## Screening crystals that contain cadmium by effective electron mass

Among 15 crystals that contain cadmium, the aim was an effective electron mass of 0.145 mₑ to within 0.010 mₑ. Each candidate was calculated in turn with PBEsol in GPAW. The table below lists the minimum direct gap of each candidate from earlier calculations.

| candidate | structure | minimum direct gap (eV) |
|---|---|---|
| Cs2CdPbBr6 | Fm-3m | 2.5 |
| CsCdF3 | cubic perovskite | 4.4 |
| Mg2Cd2SiGeO8 | Imm2 | 1.7 |
| CdAg2SiSe2S2 | C2 | 0.7 |
| Cd4Se3S | P-43m | 0.6 |
| CdBiS2Cl | Pnma | 1.9 |
| MgCd3Se2S2 | Amm2 | 1.1 |
| MgCd2SeS2 | Imm2 | 1.5 |
| Mg4ZnCdAs4 | Pm | 0.5 |
| Mg3CdSe3S | R3m | 2.0 |
| NaCdHBr2 | Pmmm | 2.4 |
| MgZnCd2O4 | P3m1 | 0.3 |
| CsCdBr3 | cubic perovskite | 1.1 |
| Mg3CdO4 | Cm | 1.5 |
| Cd5HgS6 | P3m1 | 0.6 |

For crystals that contain cadmium, a larger minimum direct gap had mostly come with a larger effective electron mass in earlier results, so the search followed that trend.

1. First, MgCd3Se2S2 was calculated and gave 0.117 mₑ.
2. The value fell short of the target, so we moved to a larger minimum direct gap and took MgCd2SeS2 (1.5 eV), which gave 0.151 mₑ.

It met the target of 0.145 mₑ, so no further crystals were examined.